We look for the biaxial strain in the (0001) plane that brings the minimum direct gap of Si3Ge3N8 (P-6) to 3.645 eV, allowing a deviation of 0.030 eV. Each run uses revTPSS in VASP. The geometry of each crystal was taken from a previous relaxation with PBEsol. Runs are possible at -3, -1.5, 0, +1.5 and +3 % and at no other setting.

The search begins with a run at −1.5 %, which gives 3.560 eV. The value is below the target. With only one run, the direction is not yet known, so we try −3 % as well and obtain 3.635 eV. No more runs are needed, since this result is within the tolerance of the target.